Strain along [0001] under uniaxial stress and the density of TaNbCo6 (P-6m2)

We seek the strain along [0001] under uniaxial stress at which TaNbCo6 (P-6m2) has a density of 10.97 g/cm³, within 0.01 g/cm³. The answer comes from r2SCAN calculations in VASP. We can compute results at -2.4, -1.2, 0, +1.2 and +2.4 %, and at no other setting.

The search begins at 0 %, with a result of 11.10 g/cm³. A value that is too high calls for a change of setting. Since stretching a crystal usually lowers its density, the change went toward +2.4 %. This gave 10.97 g/cm³. This meets the target of 10.97 g/cm³ within the tolerance. The search ends after two runs.